We want the biaxial strain in the (10-10) plane at which Li2NbBiO6 (R3) has a minimum direct gap of 1.435 eV. A tolerance of 0.010 eV is allowed. The runs use PBE in Quantum ESPRESSO 7.5. Runs are possible only at -2, -1, 0, +1 and +2 %.

At 0 %, the first run gives 1.506 eV.

The value is too high. We do not yet know the direction, so we try +2 %. This gives 1.352 eV.

Draw a straight line through the last two points. It hits the target near +0.9 %. The next run is at +1 % and gives 1.431 eV.

The tolerance is met, and no further run is needed.

The table sums up the runs. The rows follow the order of calculation.

| strain (%) | minimum direct gap (eV) |
|---|---|
| 0 | 1.506 |
| 2 | 1.352 |
| 1 | 1.431 |